# Value of the share of Mo replaced by Ru for a chosen density of states near the Fermi level in Mo (bcc)

The task is to find the share of Mo replaced by Ru at which Mo (bcc) has a density of states near the Fermi level of 1.97 states/eV per atom, within 0.04 states/eV per atom, using LDA in FLEUR. All structures come from an earlier relaxation with PBE. Calculations are available only at the following settings: 0, 25, 50, 75 and 100 %.

At 25 %, the first run yields 1.34 states/eV per atom. This is too low, and one run does not show which way to go. A second run at 50 % gives 1.86 states/eV per atom. The last step fell short of the target, so the search continues to 75 %, which gives 1.89 states/eV per atom.

The direction was right and the distance too short. At 100 %, the value is 1.98 states/eV per atom. The target of 1.97 states/eV per atom is thus met within the tolerance, and the search stops here. By interpolation, the setting for exactly 1.97 states/eV per atom is about 97.2 %.